Which of 10 crystals of space group C2/m that contain oxygen has a Young's modulus of 70.0 GPa, within 5.0 GPa? The Young's modulus is calculated with MACE-MPA-0 in MACE 0.3.16, one candidate at a time. The table below lists the candidates together with their formation energy, as obtained in earlier calculations.

```
candidate,formation energy (eV/atom)
Mg4HfTiO8,-3.09
La2YCu3O6,-2.48
SrRuO3,-1.89
MgCdSe2O8,-1.31
InCu7O4,-0.51
NaSn2BiO6,-1.57
HfRuPb2O6,-1.92
LiPbIO,-1.34
Zr3Si2O10,-3.06
MgCd6O7,-1.37
```

Among crystals of space group C2/m that contain oxygen, previous calculations indicate that a higher formation energy usually goes with a lower Young's modulus. This trend informs which candidate to examine next.

1. The first calculation, for Mg4HfTiO8, yields 189.1 GPa.
2. The last result lies above the target, which points to a crystal with a higher formation energy. MgCdSe2O8, at −1.31 eV/atom, produces 74.8 GPa.

This crystal fulfils the requirement, and no further candidates need to be examined.